# How to find the strain along [110] under uniaxial stress that gives BeSe (zinc blende) a wanted density

Our question is simple to state: what strain along [110] under uniaxial stress brings the density of BeSe (zinc blende) to 4.342 g/cm³, to within 0.005 g/cm³? Calculations with MS2 in GPAW 26.7.0 will tell us. Runs are available at -2, -1, 0, +1 and +2 % and at no other settings.

Our starting point is 0 %, which gives 4.287 g/cm³. The result is too low, and stretching a crystal usually lowers its density. Following that, we choose −2 % for the next run and obtain 4.340 g/cm³. This is within the tolerance of the target, so the search ends here after two runs.